For TiRu (CsCl type), the pressure was sought at which the melting point equalled 2853 K to within 20 K. The melting point was calculated with PBEsol using VASP. Melting points come from a machine-learned potential, with a correction to PBEsol. Runs were possible only at the following settings: 0, 2.5, 5, 7.5 and 10 GPa.

Starting at 0 GPa, the calculation gave a value of 2488 K. Since the first run already lay at an end of the range and fell below the target, the remaining choices lay on a single side. The search moved to 2.5 GPa, where the result was 2640 K.

The last two results, joined by a straight line, pointed to roughly 6.0 GPa. Since 5 GPa was the nearest available setting, the run was made there, giving 2663 K. The direction of the last step was correct, but the target had not yet been reached. A run at 10 GPa gave 2847 K. As this was within the tolerance, the search stopped at that point.